Using revPBE in GPAW, candidates from 13 crystals that contain magnesium are calculated one after the other until one has a minimum direct gap within 0.20 eV of 4.35 eV. Relaxation of the structures was done separately, with PBE, ahead of these runs.

For guidance, the table gives the known mean atomic mass of every candidate.

```
candidate           mean atomic mass (u)
MgCdCo4O8 (F-43m)                   35.7
MgSiO3 (C2/c)                       20.1
Mg3ZnO4 (I4/mmm)                    25.3
MgHf2ZnO6 (Pmc2_1)                  54.3
MgZnCd2Se4 (I-4)                    78.8
SrMgSO (R3m)                        40.0
BaMgC2O6 (R-3c)                     28.2
BaSrMg4Sb4 (P-3m1)                  80.9
MgPbS2 (I4/mcm)                     73.9
MgCdTeS (R3m)                       74.1
Mg3Zn2CdTe6 (P3m1)                  90.1
MgZrO3 (C2/m)                       32.7
MgTiO3 (C2/m)                       24.0
```

Guiding the choice: in earlier results for crystals that contain magnesium, those with a higher mean atomic mass mostly had a smaller minimum direct gap.

The search starts with BaMgC2O6, whose minimum direct gap comes out at 4.57 eV. Above target, so the next pick is MgZrO3, whose mean atomic mass, 32.7 u, is higher. Result: 4.23 eV. Close enough to 4.35 eV. This crystal is the one, found after two runs.